Which of 11 crystals of space group I4/mmm that contain copper has a Debye temperature of 371.5 K, within 7.0 K? The Debye temperature is calculated with PET-OMat-S in UPET for one candidate at a time.

Listed below is the volume per atom of each candidate, taken from earlier calculations.

```
candidate   volume per atom (Å³)
NiCuSn                      15.0
VCu8                        12.2
Ni2Cu2Ir                    12.1
CoCu3                       11.6
Al4Co2CuRu                  12.5
MnNi2Cu2                    11.6
Al2Ni5Cu                    11.4
Zn4Ni3Cu                    12.2
CoCu8                       11.7
Zn4NiCu3                    12.7
InNi2Cu                     13.3
```

The choice is guided by earlier results for crystals of space group I4/mmm that contain copper: in these, a larger volume per atom mostly comes with a lower Debye temperature.

1. To begin with, InNi2Cu is calculated and yields 348.1 K.
2. With the result below the target, Zn4NiCu3 is chosen for its smaller volume per atom of 12.7 Å³. It gives 308.1 K.
3. Against expectation, Zn4NiCu3 led away from the target, so factors besides the volume per atom matter. The search continues nonetheless. Next, because the value is too low, comes CoCu3, whose volume per atom of 11.6 Å³ is smaller. Its result is 366.9 K.

The crystal thus meets the target within the tolerance, and the search ended.